Objective: identify which of 13 crystals that contain phosphorus has a band gap of 1.90 eV, within 0.20 eV. The band gap is calculated for one candidate at a time with PBE in GPAW. Structures used in these calculations had been relaxed with LDA. The following table gives the mean atomic mass of every candidate, which is available in advance.

| candidate | structure | mean atomic mass (u) |
|---|---|---|
| In2SbP | P-4m2 | 95.6 |
| AlInBiP | Pm | 95.4 |
| Ga2In4As3P3 | Cm | 76.4 |
| Al2GaInP4 | Pm | 45.3 |
| GaP | zinc blende | 50.3 |
| Sc3PO7 | R3m | 25.3 |
| ScAl6Ga3In2P12 | P1 | 42.4 |
| Ga2SbP | Cm | 73.0 |
| Sc2GaPO7 | Cm | 27.5 |
| MoP | NiAs type | 63.5 |
| CuPN2 | I-42d | 30.6 |
| In3AsP2 | P6_3mc | 80.2 |
| Ga3SbP2 | P3m1 | 65.5 |

The choice is guided by earlier results for crystals that contain phosphorus: in these, the band gap is mostly smaller where the mean atomic mass is higher.

Candidate 1: In2SbP. Calculated band gap: 0.00 eV. Since the value falls short of the target, the search moves to a lower mean atomic mass. Ga3SbP2, at 65.5 u, gives 0.00 eV. To raise the result, ScAl6Ga3In2P12 is chosen, whose mean atomic mass is lower (42.4 u). Its value is 1.59 eV. From a linear estimate, the target corresponds to a mean atomic mass near 37.9 u. CuPN2, with 30.6 u, is the nearest remaining choice and gives 1.84 eV. This crystal meets the criterion, which concludes the search.